Which of 11 crystals that contain rubidium has a density of 7.0 g/cm³, within 0.2 g/cm³? The density is calculated with PBE+D3(BJ) in VASP, one candidate at a time.

The candidates and their known mean atomic mass are as follows:

```
candidate,mean atomic mass (u)
RbSr2Si4 (P4/mmm),53
RbAu (CsCl type),141
RbAs2 (R-3m),78
RbSi2 (I4/mmm),47
Rb2HgHF2 (P4/mmm),68
RbBr (CsCl type),83
RbAs8 (P-3m1),76
RbRe3 (Fm-3m),161
Rb2As (P4/mmm),82
RbCl4 (P6/mmm),45
Rb2As (I4/mmm),82
```

Among crystals that contain rubidium, a higher mean atomic mass mostly goes with a higher density, according to earlier results. The search uses this.

The first candidate is RbAs8, with a density of 3.6 g/cm³.

That is too low, so a crystal with a higher mean atomic mass comes next: Rb2As (P4/mmm), with 82 u. It gives 3.0 g/cm³.

Rb2As (P4/mmm) does not follow the rule of thumb: its result is further from the target. Other factors besides the mean atomic mass play a part, and the search continues. Since the value is below the target, we try RbAu, with a higher mean atomic mass of 141 u. This gives 7.0 g/cm³.

This crystal is the one looked for, found after three runs.